The volume per atom of YScInN3 (Imm2) as a function of strain along [001] under uniaxial stress

The question is this. At which strain along [001] under uniaxial stress does the volume per atom of YScInN3 (Imm2) reach 12.949 Å³, within 0.010 Å³? We answer it with calculations using MS2 in VASP. Only a fixed set of settings can be run: -1.5, -0.75, 0, +0.75 and +1.5 %.

A first calculation at 0 % gives 12.892 Å³. Here the result is too low. Since stretching a crystal usually gives it more volume, we can tell where to look rather than guess. The next run uses +0.75 %, and it yields 12.946 Å³. We are now within the tolerance, and the search is complete.